The mean nearest-neighbour distance of Zr2SnC (P6_3/mmc) as a function of biaxial strain in the (0001) plane

At which biaxial strain in the (0001) plane does the mean nearest-neighbour distance of Zr2SnC (P6_3/mmc) reach 2.502 Å, within 0.001 Å? This is answered here by calculations with r2SCAN in VASP 6.6.1. For reference, the available settings are -1.5, -0.75, 0, +0.75 and +1.5 %, and no others.

Starting at 0 %, the calculation gives 2.512 Å. So far the result is too high, and stretching a crystal usually moves its atoms apart. The search therefore continues with -0.75 %, and the value becomes 2.507 Å. A linear estimate from the last two runs puts the target near -1.50 %. The closest setting that can be used is -1.5 %, and it gives 2.502 Å. This falls within the tolerance, so the search is complete.